**Which of the crystals with the zinc-blende structure has the wanted elastic constant C44**

Among 9 crystals with the zinc-blende structure, we look for one whose elastic constant C44 is 32 GPa, allowing 2 GPa. Each candidate's elastic constant C44 is calculated in turn using PET-MAD-S 1.6 in UPET 0.3.1. We begin from the volumes per atom obtained in earlier calculations, shown for each candidate in the table that follows.

```json
[
  {"candidate": "AgSe", "volume per atom (Å³)": 25.67},
  {"candidate": "MgS", "volume per atom (Å³)": 22.70},
  {"candidate": "ZrC", "volume per atom (Å³)": 16.44},
  {"candidate": "ScN", "volume per atom (Å³)": 14.42},
  {"candidate": "NbC", "volume per atom (Å³)": 14.12},
  {"candidate": "CdSe", "volume per atom (Å³)": 28.86},
  {"candidate": "AgS", "volume per atom (Å³)": 22.51},
  {"candidate": "InP", "volume per atom (Å³)": 25.72},
  {"candidate": "MgO", "volume per atom (Å³)": 11.90}
]
```

Earlier results for crystals with the zinc-blende structure show that those with a larger volume per atom mostly have a lower elastic constant C44, and we use this to guide the choice of the next candidate.

1. ZrC is calculated first, and its elastic constant C44 is 67 GPa.
2. The result is too high, so we pick MgS, which has a larger volume per atom of 22.70 Å³. Its calculation gives 31 GPa.

This crystal satisfies the target of 32 GPa, which ends the search.